### Matching a chosen ionisation energy among films that contain oxygen: a worked exercise

The task is to find, among 14 films that contain oxygen, a crystal with an ionisation energy of 5.8 eV, within 0.2 eV. The ionisation energy is computed for one candidate after another, using HSEsol in VASP. The crystal structures were relaxed beforehand with r2SCAN.

Before starting, we collect the band gap of each candidate. These results come from earlier calculations and appear in the table below.

\begin{tabular}{lrrr}
\hline
candidate & crystal structure & film & band gap (eV) \\
\hline
MgV2O6(010) & C2/m & 5.2 Å & 4.118 \\
HfTiO4(100) & I-4m2 & 3.9 Å & 5.345 \\
Ta2O5(001) & C2/c & 8.1 Å & 4.412 \\
MgSb2O6(100) & P4\_2/mnm & 9.4 Å & 3.360 \\
CdO(11-20) & wurtzite & 3.6 Å & 2.376 \\
PbO2(110) & rutile & 7.1 Å & 1.319 \\
GeO2(0001) & P3\_221 & 5.7 Å & 3.810 \\
Cu2O(111) & Pn-3m & 12.1 Å & 1.822 \\
CaTiO3(001) & Pnma & 8.0 Å & 3.706 \\
Li2TiO3(010) & C2/c & 12.8 Å & 3.373 \\
HfSnO4(010) & Pnc2 & 9.8 Å & 3.948 \\
LiGaPb2O6(10-10) & P-31m & 9.3 Å & 1.695 \\
MgZn2CdO4(010) & Amm2 & 8.0 Å & 0.646 \\
LaZnSbO(100) & P4/nmm & 8.4 Å & 1.181 \\
\hline
\end{tabular}

Earlier results for films that contain oxygen show a trend. Those with a larger band gap mostly have a higher ionisation energy. We use this to guide the choice. We start with MgV2O6(010). The calculation gives 8.8 eV. Too high. Next comes LiGaPb2O6(10-10), with a smaller band gap of 1.695 eV. It yields 7.5 eV. The last result lies above the target. We pick MgZn2CdO4(010), since its band gap of 0.646 eV is smaller. Its result is 5.6 eV. The crystal MgZn2CdO4(010) satisfies the target of 5.8 eV with 5.6 eV. The search used three runs.